Which of 9 crystals of three elements has a band gap of 1.4 eV, within 0.1 eV? The band gap is calculated for one candidate at a time with PBE+U in GPAW. The crystal structures used here were relaxed beforehand with PBE.

The mean atomic mass of each candidate is already known and is listed below.

```
candidate,mean atomic mass (u)
WMoO6 (Cmm2),47.0
ZnBe3O4 (Amm2),19.6
Be3CuO4 (Amm2),19.3
InBO3 (R-3c),34.7
MgGeO2 (P3m1),32.2
MgCd5O6 (Cm),56.9
NiAgF4 (Cmmm),40.4
CrFeO3 (R32),31.2
InCuO (Cmme),64.8
```

Earlier results for crystals of three elements show that those with a higher mean atomic mass mostly have a smaller band gap. The next candidate is chosen with this in mind.

The first crystal to be calculated is CrFeO3, and the result is 2.6 eV. The result is above the target. The search therefore moves to a crystal with a higher mean atomic mass, WMoO6 (47.0 u), which gives 1.1 eV. By a straight line through the two latest results, the target lies near a mean atomic mass of 43.8 u. So next is NiAgF4, at 40.4 u: 0.0 eV. The calculation for NiAgF4 did not follow the rule of thumb and moved away from the target. This means the mean atomic mass does not account for everything, and further candidates are tried. Since the value is too low, a candidate with a lower mean atomic mass is chosen next. This is MgGeO2, whose mean atomic mass is 32.2 u, and its result is 1.4 eV. This crystal is the one that was looked for, so the search ends here.